At which strain along [100] under uniaxial stress does the uniaxial stress of Pt2SiGe (Pmc2_1) reach 2.0 GPa, give or take 0.2 GPa? Calculations with PBEsol in VASP can answer that. The choice is limited to the settings that can actually be calculated, namely -1.6, -0.8, +0.8 and +1.6 %.

The first run, at -1.6 %, gives -2.1 GPa. With the current value too low, we can use a simple physical fact. More stretching needs more tensile stress. Following this, the search moves to -0.8 % and obtains -1.1 GPa. The last two runs, joined by a straight line, reach the target at roughly +1.68 %. So the next run is at +1.6 %, the nearest setting available, giving 2.1 GPa. That is within the tolerance, so the search ends here after three runs.